**On the biaxial strain in the (001) plane required for a given band gap of KLaSn2O6 (P4/mmm)**

This section seeks the biaxial strain in the (001) plane that brings the band gap of KLaSn2O6 (P4/mmm) to 0.97 eV within 0.02 eV, using a series of PW91 calculations in PySCF. These calculations start from structures that had already been relaxed with r2SCAN. The set of settings at which calculations were possible is limited to 0, +0.8, +1.6 and +2.4 %.

The starting point is 0 %, for which the calculation returns 1.33 eV. A value that is too high at an extreme setting leaves only one direction open. Accordingly, +1.6 % was examined next, and it gave 1.08 eV. On a linear estimate from the last two points, the target should be reached at roughly +2.30 %. At +2.4 %, the nearest setting available, the calculation gives 0.96 eV. This value meets the target of 0.97 eV within the tolerance, so no further runs are required.

The following table gathers the runs described in this section, listed in the order in which they were performed.

| strain (%) | band gap (eV) |
|---|---|
| 0 | 1.33 |
| 1.6 | 1.08 |
| 2.4 | 0.96 |